Finding a wanted Debye temperature among crystals of space group C2

The aim is to find, among 11 crystals of space group C2, one with a Debye temperature of 212.26 K ± 10.00 K. Candidates are calculated one by one with PET-OMat-S in UPET 0.3.1. The candidates and their known mean atomic mass are listed here.

| candidate | mean atomic mass (u) |
|---|---|
| Ge3Sn3N8 | 49.0 |
| Al2GaIn4B3Sb10 | 91.6 |
| In4CuAuSn4 | 119.5 |
| HfV2O6 | 41.8 |
| Si11Sn | 35.6 |
| Cd2CuAg3Sn2Se8 | 92.6 |
| In2SeS2 | 74.5 |
| V2MnCdO7 | 34.7 |
| Ti4AlSi4Ge3 | 45.7 |
| Si5Ge7 | 54.1 |
| Mg3Zn3In4N8 | 46.7 |

The choice is guided by earlier results for crystals of space group C2. In these, the Debye temperature is mostly lower where the mean atomic mass is higher.

First candidate: Ge3Sn3N8. Result: 462.16 K.

Too high. Next is Cd2CuAg3Sn2Se8, whose mean atomic mass is higher at 92.6 u. The result is 183.09 K.

From a straight line through the last two points, the target lies near a mean atomic mass of 88.0 u. We take Al2GaIn4B3Sb10, at 91.6 u, and get 244.12 K.

The search stopped after three runs. According to the results and the search rule, the wanted mean atomic mass lies between 91.6 u and 92.6 u. No untried candidate has a mean atomic mass in this range. The closest result was 183.09 K, for Cd2CuAg3Sn2Se8.